The question here is which of 11 crystals of three elements has a Debye temperature of 644.0 K, within 20.0 K. The Debye temperature is calculated for one candidate at a time with PET-OMat-S in UPET. Earlier calculations already provide the volume per atom for every candidate, and these values are collected in the following table.

| candidate | structure | volume per atom (Å³) |
|---|---|---|
| MnHgTe2 | R3m | 34.20 |
| Fe2CoCu | P2/m | 11.50 |
| MnZnS2 | Cm | 21.17 |
| Al6Co2Ni | P-31m | 13.69 |
| TiVSi4 | F222 | 13.46 |
| CoAu3Sn4 | P2/m | 21.79 |
| TiAl2Co | R-3m | 14.51 |
| Zn5TeS4 | I-4m2 | 21.92 |
| Ca3GeP | Pm-3m | 31.35 |
| AuPdGe2 | Pmn2_1 | 18.03 |
| Nb3V2N5 | I4/mmm | 10.27 |

For crystals of three elements, a larger volume per atom has mostly been found together with a lower Debye temperature in earlier results. The search uses this to decide which candidate to calculate next. The first candidate is Ca3GeP, whose Debye temperature comes out as 321.5 K. Since the result lies below the target, a crystal with a smaller volume per atom is taken next: AuPdGe2, at 18.03 Å³, which gives 195.1 K. Against the rule of thumb, the result for AuPdGe2 lies further from the target than before, so the volume per atom does not account for everything. The search proceeds. Since the result lies below the target, a crystal with a smaller volume per atom is taken next: Nb3V2N5, at 10.27 Å³, which gives 638.5 K. Since the result lies within the tolerance around the target of 644.0 K, this crystal is the one sought, and the search is complete.